Goal: find the pressure at which NiRu3 (Pmmm) has a volume per atom of 12.79 Å³, within 0.02 Å³. We use PET-OMat-S calculations in UPET. The data set covers 0, 2.5, 5 and 7.5 GPa and no other settings.

We start at 0 GPa. This gives 13.11 Å³. The value so far is too high. Since pressure lowers the volume per atom, the next run uses 2.5 GPa. It gives 12.99 Å³.

By a straight line through the last two points, the target lies at about 6.7 GPa. Nearest setting: 7.5 GPa. Result: 12.78 Å³. That is within the tolerance. In total the search took three runs.